I searched 11 crystals of four elements for a longitudinal speed of sound of 4.620 km/s within 0.100 km/s. The longitudinal speed of sound of each candidate was computed individually with PET-OMat-S in UPET. Earlier calculations give the volume per atom for every candidate, as shown below.

```json
[
  {"candidate": "NiPdSiGe", "structure": "Pmm2", "volume per atom (Å³)": 13.869},
  {"candidate": "Pd3PtIr2Ge3", "structure": "Pm", "volume per atom (Å³)": 15.479},
  {"candidate": "Mg4Hg2SeS5", "structure": "P3m1", "volume per atom (Å³)": 24.927},
  {"candidate": "CoCuPdPt", "structure": "Pmmm", "volume per atom (Å³)": 13.620},
  {"candidate": "Li12WMoN8", "structure": "P-4m2", "volume per atom (Å³)": 9.957},
  {"candidate": "MgZnFeNi", "structure": "Pmm2", "volume per atom (Å³)": 13.551},
  {"candidate": "Cs2HgPbBr6", "structure": "P4/mmm", "volume per atom (Å³)": 40.058},
  {"candidate": "Ba3Sr3Zn2N6", "structure": "P-6", "volume per atom (Å³)": 21.355},
  {"candidate": "YSc2InN4", "structure": "Cmmm", "volume per atom (Å³)": 12.738},
  {"candidate": "LiLaGeP2", "structure": "Pmmm", "volume per atom (Å³)": 19.425},
  {"candidate": "YAlIn2N4", "structure": "C2/m", "volume per atom (Å³)": 12.391}
]
```

Earlier results show a tendency among crystals of four elements: a larger volume per atom mostly goes with a lower longitudinal speed of sound. This served as a guide for the choice.

A first calculation for Mg4Hg2SeS5 gave 4.229 km/s.

This is too low, so I turned to a crystal with a smaller volume per atom: Ba3Sr3Zn2N6, whose volume per atom is 21.355 Å³. It gave 4.163 km/s.

Contrary to the rule, Ba3Sr3Zn2N6 took the value further from the target, which shows that the volume per atom alone does not decide. To bring the value up, I chose LiLaGeP2, whose volume per atom is smaller at 19.425 Å³. Its result was 4.561 km/s.

With this result inside the tolerance, this crystal is the one sought, found after three runs.